We look for the biaxial strain in the (0001) plane at which IrMo (R-3m) has a Fermi velocity of 5.654 ×10⁵ m/s. A result within 0.030 ×10⁵ m/s of this counts as a match. All runs use PBE in SIESTA 5.4.2. The settings available to us are limited to 0, +1.5, +3 and +4.5 %, so the search has to stay within these values.

Our first calculation is at +3 %, and the result is 5.917 ×10⁵ m/s.
We are too high so far. A single run does not show which way to go, so a second run at +4.5 % is needed. It gives 5.652 ×10⁵ m/s.
We have reached 5.654 ×10⁵ m/s within the tolerance, and the search ends here.
If we want exactly 5.654 ×10⁵ m/s, interpolating between the runs gives a setting of about +4.49 %.